**Reaching a target maximum zone-centre vibration frequency for HgS (zinc blende) by adjusting the share of S replaced by Se**

Which share of S replaced by Se gives HgS (zinc blende) a maximum zone-centre vibration frequency of 273 cm⁻¹? We accept any result within 4 cm⁻¹. To find out, we run PBEsol calculations in VASP 6.6.1. Keep in mind that only a few settings are available. They are 0, 25, 50, 75 and 100 %.

The first run is at 50 %. It gives 254 cm⁻¹. The target is higher than this. With only one run, the direction is unknown. So we also calculate at 75 %, which yields 236 cm⁻¹.

The last two runs define a straight line. That line hits the target near 24 %. We run at 25 %, the nearest setting, and obtain 261 cm⁻¹. A linear estimate from the last two runs points to about 1 %. We cannot use that exact value. The closest setting is 0 %, and it gives 271 cm⁻¹. The result is close enough to the target of 273 cm⁻¹. We can stop the search now.